Which of 10 crystals of the CdI2 type has a mean nearest-neighbour distance of 2.749 Å, within 0.030 Å? We answer this by calculating the mean nearest-neighbour distance of one candidate after another with PBE in CP2K. The candidates and their known mean atomic mass are as follows.

| candidate | mean atomic mass (u) |
|---|---|
| Nb2C | 65.9 |
| Cr2C | 38.7 |
| V2C | 38.0 |
| BaSi2 | 64.5 |
| CoSi2 | 38.4 |
| NiSi2 | 38.3 |
| SrSi2 | 47.9 |
| CaSi2 | 32.1 |
| LiAu2 | 133.6 |
| TiW2 | 138.5 |

Earlier results for crystals of the CdI2 type link a higher mean atomic mass to a larger mean nearest-neighbour distance in most cases, and the candidates are chosen accordingly.

CaSi2 is calculated first and gives a mean nearest-neighbour distance of 2.615 Å. This is below the target, so a crystal with a higher mean atomic mass is next: SrSi2, with 47.9 u. It gives 2.679 Å. To raise the result, we select BaSi2, with a higher mean atomic mass of 64.5 u. Its value is 2.739 Å. With a result matching 2.749 Å, this crystal is the one sought, identified after three runs.